**Selecting among crystals of space group Immm that contain nitrogen by maximum zone-centre phonon frequency without LO shift**

Which of the 8 crystals of space group Immm that contain nitrogen has a maximum zone-centre phonon frequency without LO shift of 617.5 cm⁻¹? A result within 4.0 cm⁻¹ is accepted, and the maximum zone-centre phonon frequency without LO shift is obtained for each candidate separately from r2SCAN calculations in VASP.

The mean nearest-neighbour distance of each candidate is known from earlier calculations and is listed in the table below.

```
candidate	mean nearest-neighbour distance (Å)
Sc2AlN3	2.13
Y2Ga3N5	2.18
Sc3In2N5	2.26
Y2Sc3N5	2.30
YGa2N3	2.13
LuSc2N3	2.27
ScAl2N3	2.04
Y2ScN3	2.35
```

For crystals of space group Immm that contain nitrogen, earlier results indicate that the maximum zone-centre phonon frequency without LO shift is mostly lower where the mean nearest-neighbour distance is larger. This trend is used in choosing the next candidate.

For Sc2AlN3, taken first, the maximum zone-centre phonon frequency without LO shift comes out as 639.2 cm⁻¹. This is too high, so a crystal with a larger mean nearest-neighbour distance is taken next: Y2Ga3N5, whose mean nearest-neighbour distance is 2.18 Å. It gives 667.0 cm⁻¹. The rule of thumb is not followed by Y2Ga3N5, whose result lies further from the target. Factors other than the mean nearest-neighbour distance must therefore play a part, and the search is continued. As the result is too high, LuSc2N3 is taken next, its mean nearest-neighbour distance of 2.27 Å being larger. The calculation gives 566.8 cm⁻¹. Since the result falls short of the target, the next candidate should have a smaller mean nearest-neighbour distance. Sc3In2N5 is chosen (2.26 Å), and 618.0 cm⁻¹ is obtained. The search is concluded here, as this crystal gives the required value.